The strain along [0001] under uniaxial stress required for SiGe2Sn (R3m) to have a transverse strain of 0.164 %, within a tolerance of 0.030 %, is found through a series of revTPSS calculations in VASP 6.6.1. Runs can be carried out at -1.6, -0.8, +0.8 and +1.6 %, and at no other setting.

Starting at +1.6 %, the calculation returns -0.328 %. It is known that a crystal that is stretched in one direction usually shrinks across it. As the result so far is too low, the search moves to -0.8 %, where the value is 0.168 %. This is within the tolerance, and the search ends after two runs.